At which strain along [110] under uniaxial stress does the density of GaP (zinc blende) reach 4.209 g/cm³ within 0.004 g/cm³? Determined by calculations with PBEsol in Quantum ESPRESSO 7.5. The available settings are limited to -2, -1, 0, +1 and +2 %.

First run at +1 % gives 4.143 g/cm³.
It is known that stretching a crystal usually lowers its density. With the value too low, this favours 0 %, which gives 4.164 g/cm³.
A straight line through the last two runs reaches the target at about -2.1 %. The nearest available setting, -2 %, gives 4.211 g/cm³.
That matches 4.209 g/cm³ within tolerance, and the search stops here, after three runs.